At what biaxial strain in the (0001) plane would the density of Mg3Pb5SeS7 (R3m) reach 6.47 g/cm³, within 0.01 g/cm³? Calculations with PBEsol in Quantum ESPRESSO 7.5 were used to find out. Only a fixed set of settings was available for the simulations: -0.8, 0, +0.8 and +1.6 %.

A first calculation at 0 % yielded 6.41 g/cm³. The value so far was too low. Since stretching a crystal usually lowers its density, the next run used −0.8 %, which gave 6.47 g/cm³. That was close enough to 6.47 g/cm³, and the search ended after two runs.